# Tuning the minimum direct gap of ZnCd2Te2Se (Imm2) by biaxial strain in the (100) plane

To find the biaxial strain in the (100) plane at which ZnCd2Te2Se (Imm2) had a minimum direct gap of 1.074 eV, within 0.020 eV, a series of r2SCAN calculations was run in GPAW 26.7.0. The calculations were restricted to the settings 0, +1, +2 and +3 %, and no other values were accessible.

A first run was made at +1 % and gave 0.960 eV. The value was too low. Since one run alone did not show which way to go, a second run followed at 0 %, giving 1.076 eV. The result lay within the tolerance of the target, so the search for 1.074 eV was complete after two runs. An interpolation between the runs placed exactly 1.074 eV at about +0.02 %.